Effect of biaxial strain in the (001) plane on the density of Ba2SrTi3O9 (Pm)

We want the biaxial strain in the (001) plane at which Ba2SrTi3O9 (Pm) has a density of 5.765 g/cm³, to within 0.010 g/cm³. The runs below use r2SCAN in VASP. For this question, the choice is limited to -2.4, -1.2, 0, +1.2 and +2.4 %, since those are the only settings at which runs are possible.

Run 1 is at 0 % and yields 5.696 g/cm³.

At this point the result is too low. It is known that stretching a crystal usually lowers its density. Following that, the next run uses −2.4 %, and the value there is 5.764 g/cm³.

That meets the target within the tolerance, which ends the search after two runs.